This section looks at the density of Sr6TeCN2 (P4/mmm). We look for the pressure where it equals 4.75 g/cm³, within 0.03 g/cm³. All runs use PET-OMAD-S in UPET 0.3.1. Only the following settings are possible for the runs: 0, 1.5, 3 and 6 GPa.

We begin with a run at 0 GPa. It gives 4.59 g/cm³. The value so far is too low. We know that pressure raises the density. So the next run used 3 GPa. It gave 4.87 g/cm³. The last two runs give a linear estimate of about 1.7 GPa. The nearest available setting is 1.5 GPa. It gives 4.74 g/cm³. That is close enough to the target of 4.75 g/cm³. The search stops here.